Selection from crystals that contain zinc on the basis of shear modulus

Which of 9 crystals that contain zinc has a shear modulus of 43 GPa, within 1 GPa, was determined by calculating the shear modulus of the candidates one by one with MACE-MPA-0 in MACE.

For each candidate, the formation energy obtained in earlier calculations is summarized in the table below.

| candidate | structure | formation energy (eV/atom) |
|---|---|---|
| Na2ZnSiO4 | C222_1 | -2.272 |
| MgZnSiO4 | I2_12_12_1 | -2.550 |
| KZn4AsO3 | P-6m2 | -1.061 |
| MgZn2Se3 | P-3m1 | -0.689 |
| Li4ZnAg2Sn | R3m | -0.295 |
| MgZn7S8 | P3m1 | -0.885 |
| LaZnPd2 | P6_3/mmc | -0.770 |
| CeZnCu | Imm2 | -0.228 |
| Zn12Te10SeS | P1 | -0.530 |

The choice of the next candidate was based on earlier results for crystals that contain zinc, according to which a higher formation energy is mostly accompanied by a lower shear modulus. The calculation for KZn4AsO3, chosen as the first candidate, yielded 25 GPa. This result is too low, so a crystal with a lower formation energy was chosen next: MgZnSiO4, whose formation energy is -2.550 eV/atom. It gave 42 GPa. This crystal is therefore the one that was sought, and the search was ended.